## The minimum direct gap of crystals that contain molybdenum and a search for a set value

Among 10 crystals that contain molybdenum, we search for a minimum direct gap of 2.2 eV, with a tolerance of 0.1 eV. The minimum direct gap is calculated for one candidate after another, with LDA in GPAW. Before these calculations, the structures had been relaxed with a different method, PBE.

Below is the known mean atomic mass for each candidate.

```
candidate	structure	mean atomic mass (u)
Li2MoSnO6	R3	32
KAlMo2O8	P-3m1	32
MgCd2MoO6	I4/m	44
Li3ScMo2As2O14	P-1	29
Li3AlMo2As2O14	P-1	28
LaMgTlMoO6	F-43m	56
Li3InMo2As2O14	P-1	32
Li3GaMo2As2O14	P-1	30
Li2ZrMoO6	R3	30
RbLaMgMoO6	F-43m	44
```

For crystals that contain molybdenum, earlier results show that the mean atomic mass and the minimum direct gap mostly move in opposite ways. So a higher mean atomic mass points to a smaller minimum direct gap. I chose candidates with this in mind.

The search begins with MgCd2MoO6. Its minimum direct gap is 1.7 eV. This is too low. So we pick a crystal with a lower mean atomic mass: Li2MoSnO6, with 32 u. It gives 2.3 eV. That matches the target of 2.2 eV within the tolerance. The search ends with this crystal.